## Which of the crystals of space group R-3m has the wanted volume per atom?

Consider 16 crystals of space group R-3m. Using r2SCAN in GPAW 26.7.0, we calculate the volume per atom candidate by candidate until one reaches 24.078 Å³ within 0.800 Å³.

Before any calculation, the mean atomic mass of all candidates is known. It is listed below.

```
candidate  mean atomic mass (u)
TiPd                       77.1
AlCu6Ir                    75.1
NbMo2B6                    38.9
CuSbF4                     43.5
RbScS2                     48.6
In2TeS                     97.3
NaScF4                     24.0
Ti2CN                      30.4
SrP2C                      40.4
Zn2TeSe                    84.3
TiTaC2                     63.2
Ga13Ge2                    70.1
MgTi4O8                    26.4
TlBiTe2                   167.1
Cu3AgO2                    55.1
NaCuI2                     85.1
```

For crystals of space group R-3m, earlier results indicate that mean atomic mass and volume per atom mostly rise together: those with a higher mean atomic mass tend to have a larger volume per atom. We let this steer the search.

The search opens with TiTaC2, whose volume per atom is 10.669 Å³. That falls short, so we pick a candidate with a higher mean atomic mass, namely In2TeS (97.3 u), which yields 25.990 Å³. From a linear estimate through the last two results, the target should lie at a mean atomic mass near 93.0 u. Of the candidates still open, NaCuI2 at 85.1 u is nearest. It gives 28.196 Å³. Contrary to our rule of thumb, NaCuI2 takes us further from the target. Clearly the mean atomic mass does not decide everything, and the search goes on. We are above the target and therefore move to a lower mean atomic mass. For Ga13Ge2, at 70.1 u, we find 23.489 Å³. With this result the search ends, since the crystal matches the target of 24.078 Å³.